Goal: among 10 crystals that contain lanthanum, find one with a band gap of 4.68 eV, within 0.20 eV. Band gap is calculated one candidate at a time with r2SCAN+rVV10 in VASP. These calculations start from structures relaxed with r2SCAN. Candidates with their known mean atomic mass:

| candidate | structure | mean atomic mass (u) |
|---|---|---|
| La2Al3BiO9 | P-3m1 | 47.4 |
| LaTe | rock salt | 133.3 |
| La2ScO2 | I4/mmm | 71.0 |
| Sr2LaZrO6 | Fm-3m | 50.1 |
| La2SbO2 | I4/mmm | 86.3 |
| La2MnNiO6 | Fm-3m | 48.7 |
| La2In8Rh | P4/mmm | 118.1 |
| LaYAl2O6 | Imm2 | 37.8 |
| LaZrNO2 | I2_12_12_1 | 55.2 |
| LaAl2BiO6 | Imm2 | 49.8 |

Earlier results on crystals that contain lanthanum show a trend: where mean atomic mass is higher, band gap is mostly smaller. Candidates are chosen with this in mind.

1. The first crystal calculated is Sr2LaZrO6, with a band gap of 0.00 eV.
2. The result is below target, so LaYAl2O6, with a lower mean atomic mass of 37.8 u, is next. It gives 4.64 eV.

This crystal meets the target within tolerance. The search stops here.